Among 11 crystals that contain indium, one with a maximum zone-centre phonon frequency without LO shift of 176.7 cm⁻¹ within 20.0 cm⁻¹ is sought. PET-MAD-S 1.6 calculations in UPET 0.3.1, one candidate at a time. Known mean nearest-neighbour distances of the candidates, taken from earlier calculations, are listed below.

| candidate | mean nearest-neighbour distance (Å) |
|---|---|
| Sc3AlIn2N6 (C2/m) | 2.1832 |
| InAu3Bi4 (P-3m1) | 2.9388 |
| GaIn5P6 (Cm) | 2.4743 |
| Al2GaIn2N5 (Cm) | 1.9536 |
| Ga3In3As2N4 (P3m1) | 2.1549 |
| Sc2Ga2InN5 (Immm) | 2.1531 |
| InBSbAs (P3m1) | 2.2718 |
| GaIn3Te2Se2 (F222) | 2.8847 |
| GaIn4BN6 (Cm) | 1.8651 |
| InAuPdSn (P3m1) | 2.7595 |
| Al5Ga2InAs6N2 (Pm) | 2.2082 |

Earlier results for crystals that contain indium show that a larger mean nearest-neighbour distance mostly goes with a lower maximum zone-centre phonon frequency without LO shift. This guides the choice of candidates.

1. For Al2GaIn2N5, the first candidate, maximum zone-centre phonon frequency without LO shift is 746.6 cm⁻¹.
2. Above the target, so a larger mean nearest-neighbour distance is tried next. InAuPdSn, at 2.7595 Å, gives 183.8 cm⁻¹.

Match found after two runs: this crystal meets 176.7 cm⁻¹ within tolerance.